The aim is to find the pressure at which TiW2MoSe8 (Pmm2) has a volume per atom of 19.51 Å³ (within 0.03 Å³), using PBE+D3(BJ) calculations carried out with VASP. Only the settings 0, 0.5, 1 and 1.5 GPa were accessible in the calculations.

At 0 GPa, the initial value is 20.04 Å³.
It is known that pressure lowers the volume per atom. With the current value too high, 0.5 GPa is chosen next and yields 19.84 Å³.
Joining the last two runs by a straight line gives an estimate of about 1.32 GPa, and the closest setting that can be used, 1.5 GPa, gives 19.49 Å³.
The result meets the target of 19.51 Å³ within the tolerance, which ends the search.

All runs described above are listed below in the order in which they were made.

<table>
<tr><th>pressure (GPa)</th><th>volume per atom (Å³)</th></tr>
<tr><td>0</td><td>20.04</td></tr>
<tr><td>0.5</td><td>19.84</td></tr>
<tr><td>1.5</td><td>19.49</td></tr>
</table>